The aim is to find the biaxial strain in the (010) plane at which the mean nearest-neighbour distance of W3MoSe8 (Imm2) reaches 2.5290 Å, within 0.0006 Å. This is determined by calculations with PBE+D3(BJ) in VASP. The set of admissible settings is restricted to -2.25, -1.5, -0.75 and 0 %.

An initial calculation at 0 % yields 2.5335 Å. With the value too high, the relation that stretching a crystal usually moves its atoms apart determines the side on which to continue. The run at −0.75 % returns 2.5290 Å. The deviation from 2.5290 Å is within the tolerance. The search is therefore complete after two runs.